Using SevenNet-l3i5 in SevenNet, I calculate the density of 9 crystals of space group C222 one by one until one comes to 3.899 g/cm³, within 0.200 g/cm³. The mean atomic mass is known for all candidates. The table below shows it.

| candidate | mean atomic mass (u) |
|---|---|
| AuSn2Bi2 | 170.5 |
| Al4GaInP6 | 39.9 |
| Al4Ni2Mo3 | 57.0 |
| ZrHf3Si8 | 70.9 |
| In8CdPt | 122.6 |
| Ti3MoSi8 | 38.7 |
| Ti3VSi8 | 34.9 |
| In8CdPd | 113.7 |
| In8CdNi | 109.0 |

Among crystals of space group C222, earlier results show that a higher mean atomic mass mostly comes with a higher density. So I use the mean atomic mass to decide which candidate to try.

Starting with In8CdNi, I find 7.180 g/cm³.

Too high. The next candidate should have a lower mean atomic mass, so I pick Al4GaInP6 (39.9 u), which gives 3.054 g/cm³.

By a straight line through the two latest results, the target should lie at a mean atomic mass near 54.1 u. The remaining crystal closest to this is Al4Ni2Mo3 (57.0 u). Its result is 6.616 g/cm³.

At this point I have to report that the search found nothing. From the rule I followed and the results collected, the mean atomic mass of the wanted crystal should lie between 39.9 u and 57.0 u. No candidate still on my list has a mean atomic mass in that range. For comparison, the closest result was Al4GaInP6's, 3.054 g/cm³.